At which shear strain between [11-20] and [1-100] does the minimum direct gap of KNbO3 (R3m) reach 4.84 eV, within 0.01 eV? We answer this with HSE06 calculations in VASP 6.6.1. Calculations are available only at 0, +1.5, +3 and +4.5 %.

The first run, at +3 %, gives 4.67 eV. This is too low, and one run does not show which direction raises it. A second run at +4.5 % gives 4.57 eV. A linear estimate from the last two points places the target near +0.4 %. We run the closest setting, 0 %, and obtain 4.84 eV. The search ends at 0 %, where the result of 4.84 eV matches 4.84 eV within tolerance, after three runs.

Below, the runs appear in the order in which they were made.

| strain (%) | minimum direct gap (eV) |
|---|---|
| 3 | 4.67 |
| 4.5 | 4.57 |
| 0 | 4.84 |